**Mg5HgSe2S4 (P3m1): the biaxial strain in the (11-20) plane required for a given volume per atom**

Calculations with r2SCAN in VASP 6.6.1 were used to find the biaxial strain in the (11-20) plane at which Mg5HgSe2S4 (P3m1) has a volume per atom of 23.6 Å³, within 0.1 Å³. Calculations are restricted to the settings -4.5, -3, -1.5 and 0 %, and no others can be run.

First, a run at 0 % was made, giving 24.3 Å³. So far the value is too high. The next setting, -3 %, was picked on the side indicated by the fact that stretching a crystal usually gives it more volume, and it gave 23.7 Å³. The tolerance is met by this value, so the search was concluded.